Tuning the electronic permittivity of BaSrTi2O6 (Cm) by biaxial strain in the (001) plane

The aim is to find the biaxial strain in the (001) plane that brings the electronic permittivity of BaSrTi2O6 (Cm) to 5.43, within 0.04. Each run is a PBEsol calculation in VASP. For reference, the available settings are 0, +1.5, +3 and +4.5 %, and no others.

At +3 %, the first calculation yields 5.65. That lies too high. To see how the value responds, a second run follows at 0 %, giving 6.18.

A linear estimate based on the two most recent runs points to about +4.2 %. Running at the nearest setting, +4.5 %, gives 5.41. This lies within the tolerance, so the search ends after three runs.